# The band gap of crystals of three elements and the closest match to a target

The task is to find, among 12 crystals of three elements, one with a band gap of 3.98 eV within 0.10 eV. Candidates are calculated one by one with GLLB-SC in GPAW 26.7.0. Structural relaxation preceded these calculations and used PBE. The mean atomic mass of each candidate is already known:

```
candidate,mean atomic mass (u)
PtSn3S8 (R-3m),67.31
SrSnSe2 (P4/mmm),91.07
GePSe3 (P2_1/c),68.10
Ga4B3P7 (Cm),37.72
Zn2SeS (P-4m2),60.45
MgGeN2 (R-3m),31.24
Li3PS4 (I-42m),22.50
HfMoO5 (Pm),50.63
SrCd2P2 (P-3m1),74.88
LiCuH2 (I-42d),18.13
InOF (Fddd),49.94
Si5SnC6 (P31m),27.60
```

The search is guided by a trend seen in earlier results for crystals of three elements: where the mean atomic mass is higher, the band gap is mostly smaller. The first candidate is SrSnSe2, with a band gap of 0.42 eV. The result is too low. A crystal with a lower mean atomic mass follows, MgGeN2 at 31.24 u, and gives 4.06 eV. This is the crystal that was looked for, and the search stops here.